### Matching a target effective electron mass within a set of crystals of three elements

This page tracks a search through 10 crystals of three elements for an effective electron mass of 0.242 mₑ within 0.010 mₑ, with each candidate calculated separately in VASP at the r2SCAN level. Structure relaxation was done separately with PBEsol before the calculations shown here.

Earlier calculations already give the minimum direct gap of each candidate, as listed in the table below.

| candidate | minimum direct gap (eV) |
|---|---|
| ZnCO3 (R-3c) | 5.3 |
| CaTiO3 (cubic perovskite) | 2.8 |
| Mg4Ta2S9 (P-3c1) | 1.4 |
| K6ZnS4 (P6_3mc) | 2.5 |
| AlGaO3 (R-3c) | 3.8 |
| CuAgCl2 (R-3m) | 0.7 |
| AlGa4P5 (R3m) | 2.2 |
| NbSbO4 (Cmmm) | 0.5 |
| YGaN2 (P-4m2) | 2.2 |
| GaInN2 (Cm) | 1.1 |

Among crystals of three elements, a larger minimum direct gap has mostly gone together with a larger effective electron mass in earlier results. We use this to choose the next candidate. Starting with K6ZnS4, the effective electron mass is 0.409 mₑ. The target lies below this value. The next crystal should have a smaller minimum direct gap, and GaInN2, at 1.1 eV, is chosen. Its result is 0.097 mₑ. Below target. The next choice is YGaN2, with a larger minimum direct gap of 2.2 eV. Its result is 0.236 mₑ. This crystal meets the tolerance, and the search closes after three runs.